### Tuning the minimum direct gap of CdS (wurtzite) by pressure

For CdS (wurtzite), we seek the pressure giving a minimum direct gap of 1.082 eV, with a tolerance of 0.006 eV, from WC calculations carried out in Elk. The crystal structures had been relaxed with PBEsol before these calculations. Calculations are available only at 0, 1, 2 and 4 GPa.

Starting at 2 GPa, we obtain 1.116 eV.
With the value too high and only one point available, the direction is unclear. A second run at 4 GPa gives 1.171 eV.
Drawing a straight line through the last two results gives about 0.8 GPa for the target. At 1 GPa, the nearest setting available, the result is 1.084 eV.
The result meets the target of 1.082 eV within the tolerance, ending the search after three runs.

For reference, the table gives all runs in the sequence in which they were performed.

```
pressure (GPa)  minimum direct gap (eV)
2                                 1.116
4                                 1.171
1                                 1.084
```